For 12 crystals that contain nitrogen, BLYP+D4 calculations in VASP determine the volume per atom one crystal at a time until one matches 8.59 Å³ within 0.10 Å³.

Below, we list the mean atomic mass that is already known for each candidate.

| candidate | structure | mean atomic mass (u) |
|---|---|---|
| GaN | WC type | 41.9 |
| GaN | rock salt | 41.9 |
| BN | P6_3/mmc | 12.4 |
| TaN | rock salt | 97.5 |
| BN | wurtzite | 12.4 |
| BN | R3m | 12.4 |
| GaN | zinc blende | 41.9 |
| TaN | WC type | 97.5 |
| TaN | P-62m | 97.5 |
| HfN | rock salt | 96.2 |
| AlN | rock salt | 20.5 |
| GaN | wurtzite | 41.9 |

The search draws on a trend from earlier results: crystals that contain nitrogen with a higher mean atomic mass mostly have a larger volume per atom.

The first candidate is GaN (WC type), with a volume per atom of 10.06 Å³. To bring the value down, the next candidate is BN (P6_3/mmc), with a lower mean atomic mass of 12.4 u. It gives 8.57 Å³. The result falls within the tolerance of the target, so this crystal is the one sought, found after two runs.